### Biaxial strain in the (0001) plane required for a specified density in Si3H (P-3m1)

This memo records a search for the biaxial strain in the (0001) plane at which Si3H (P-3m1) has a density of 1.985 g/cm³, within 0.005 g/cm³, using rev-vdW-DF2 in VASP. Runs are available only at the following settings: -2, -1, 0, +1 and +2 %.

The first run, at 0 %, gives 1.956 g/cm³.

Stretching a crystal usually lowers its density. With the value too low, this points to −2 % as the next setting. Result: 2.010 g/cm³.

A straight line through the last two runs reaches the target at about −1.1 %. The nearest available setting is −1 %, which gives 1.983 g/cm³.

The run at −1 % gives 1.983 g/cm³, which meets the target of 1.985 g/cm³. Total: three runs.